Target: a Debye temperature of 841 K, with a tolerance of 30 K. Candidates: 13 crystals with the rock-salt structure. Each is calculated in turn with SevenNet-l3i5 in SevenNet 0.13.0.

Earlier calculations give the following values of volume per atom for the candidates:

| candidate | volume per atom (Å³) |
|---|---|
| LuN | 13.438 |
| InP | 21.262 |
| LaN | 18.686 |
| YN | 14.895 |
| SnTe | 32.961 |
| AlN | 8.387 |
| NaCl | 23.042 |
| ScN | 11.472 |
| InSe | 26.139 |
| HfC | 12.572 |
| NbC | 11.432 |
| PbSe | 30.083 |
| MgO | 9.628 |

Earlier results for crystals with the rock-salt structure show that those with a larger volume per atom mostly have a lower Debye temperature. We use this to guide the choice.

For HfC, the first crystal calculated, the Debye temperature is 525 K. The result is below the target, which points to a crystal with a smaller volume per atom. For AlN, with a volume per atom of 8.387 Å³, the value obtained is 1069 K. From the last two results, a linear estimate places the target at a volume per atom of about 10.141 Å³. Among the candidates left, MgO with 9.628 Å³ is nearest. It gives 827 K. This crystal meets the target, and the search ends after three runs.